The question here is at which pressure the lattice thermal conductivity at 300 K of AlCuO2 (R-3m) comes to 72.4 W/(m K), to within 1.0 W/(m K). Calculations with PET-OMat-S+D3(BJ) in UPET are used to find it. Keep in mind that runs are possible at 0, 4, 8, 12 and 16 GPa and at no other settings.

Our starting point is 0 GPa. There the result is 56.5 W/(m K). Since the first run sat at an extreme setting and gave too low a value, only one direction is left to search. The next run used 4 GPa. It gave 61.7 W/(m K).

Fitting a straight line to the last two points, we expect the target at roughly 12.2 GPa. The closest available choice, 12 GPa, yields 71.9 W/(m K). This value is close enough to the target, so the search is finished.